AlGa3In2As6 (Cm): finding the biaxial strain in the (001) plane that gives a chosen mean nearest-neighbour distance

At which biaxial strain in the (001) plane does the mean nearest-neighbour distance of AlGa3In2As6 (Cm) come to 2.492 Å, within 0.003 Å? I answered this with PET-OMAD-S calculations in UPET. The settings are limited to -2.4, -1.2, 0, +1.2 and +2.4 %, so any run has to use one of them.

I started at 0 %, which gave 2.480 Å.

At this point the result was too low. It is known that stretching a crystal usually moves its atoms apart, and that told me which side to search on. The next setting was +1.2 %, with a result of 2.494 Å.

Since this lies within the tolerance, no further runs were needed. The search took two runs in total.